## The biaxial strain in the (100) plane that gives B3PN2 (Imm2) a chosen minimum direct gap

The question here is at which biaxial strain in the (100) plane the minimum direct gap of B3PN2 (Imm2) reaches 0.83 eV, within 0.02 eV. It is answered with r2SCAN calculations in VASP. For this question the available runs cover 0, +1.2, +2.4 and +3.6 % only.

Starting at 0 %, the calculation gives 1.03 eV. Too high at the extreme setting, so the next run moves inward. At +1.2 % the result is 0.94 eV. Taking a straight line through the previous two runs, the target falls at about +2.7 %, and the closest setting that can be used, +2.4 %, produces 0.84 eV. This result lies within the tolerance, and the search ends.

For reference, every run mentioned so far appears below, in the sequence in which it was performed.

```
strain (%),minimum direct gap (eV)
0,1.03
1.2,0.94
2.4,0.84
```